I go through 9 crystals that contain gadolinium one by one, calculating the elastic constant C12 with PBEsol in the unnamed plane-wave code, until one is within 3 GPa of 135 GPa.

Table of formation energy for the candidates, taken from earlier calculations:

| candidate | structure | formation energy (eV/atom) |
|---|---|---|
| GdYN2 | P-6m2 | -1.659 |
| ThGd | CsCl type | 0.163 |
| Gd2BiN | P4/nmm | -1.353 |
| Gd2O3 | P-3m1 | -3.517 |
| Gd4BiSbN4 | P4/mmm | -0.928 |
| Ce2GdO3 | P-3m1 | -2.951 |
| Gd4BiSbO4 | P4/mmm | -2.735 |
| Gd2O3 | R-3c | -3.493 |
| Gd2O3 | P-4m2 | -3.329 |

For crystals that contain gadolinium, earlier results suggest that the elastic constant C12 is mostly lower where the formation energy is higher. I pick candidates on that basis.

Run 1 is Gd2O3 (P-4m2), giving 98 GPa. That is below the target. I move to a lower formation energy and take Gd2O3 (P-3m1) (-3.517 eV/atom), which gives 144 GPa. Too high. I switch to a higher formation energy, choosing Gd2O3 (R-3c) at -3.493 eV/atom: 134 GPa. This is the crystal sought. Search finished after three runs.